At what biaxial strain in the (110) plane does the strain normal to the plane of NbTl3Se4 (I-43m) reach -1.6 % within 0.3 %? Runs with SevenNet-0 in SevenNet 0.13.0 settle this. Calculations are available only at -2, -1, +1 and +2 %, so the answer must be chosen from these settings.

Starting at -1 % gives 1.6 %. Because a crystal that is stretched in a plane usually gets thinner across it, a value that is too high calls for a move to +2 %. That setting gives -3.4 %. The last two points, joined by a straight line, meet the target at roughly +0.9 %. The closest available setting is +1 %, with a result of -1.8 %. The target of -1.6 % is thereby reached within the tolerance, after three runs in total.